Target: a band gap of 2.494 eV, within 0.100 eV. Candidates: 9 crystals of space group Fm-3m. Method: GLLB-SC in GPAW, one crystal per run. Structural relaxation was done separately, with r2SCAN, ahead of the calculations reported here. The candidates and their known mean atomic mass are listed below.

```
candidate   mean atomic mass (u)
Cs2InAgCl6                  70.1
Cs2SnCl6                    66.4
Sr2ZrTiO6                   41.0
CaSiF6                      22.8
Rb2PbCl6                    65.6
Ba2ZrTiO6                   51.0
AlPb2BiO6                   74.6
K2SnCl6                     45.5
Rb2SnCl6                    55.8
```

For crystals of space group Fm-3m, previous results indicate that the band gap mostly falls as the mean atomic mass rises: a higher mean atomic mass tends to mean a smaller band gap. The choice of candidate follows this trend. Run 1: AlPb2BiO6, giving 1.402 eV. Too low. We move to a crystal with a lower mean atomic mass, namely Cs2InAgCl6 (70.1 u), which gives 2.511 eV. This is close enough to the target, and the search among the candidates ends here after two runs.